### Finding the biaxial strain in the (001) plane that gives MnFeNi2 (I-4m2) a chosen density

For MnFeNi2 (I-4m2), I searched for the biaxial strain in the (001) plane that gives a density of 8.10 g/cm³ within 0.01 g/cm³, using calculations with MEAM in LAMMPS 22 Jul 2025. Only 0, +1.2, +2.4 and +3.6 % could be used as settings in my runs.

For a starting point I chose 0 %. This gave 8.17 g/cm³. The value so far was too high. Since stretching a crystal usually lowers its density, I moved to +2.4 %, which gave 8.03 g/cm³. The straight line through the two most recent points meets the target at about +1.2 %, so I chose +1.2 % as the nearest possible setting. This gave 8.10 g/cm³. Since this lies within the tolerance, I took it as the final result and stopped.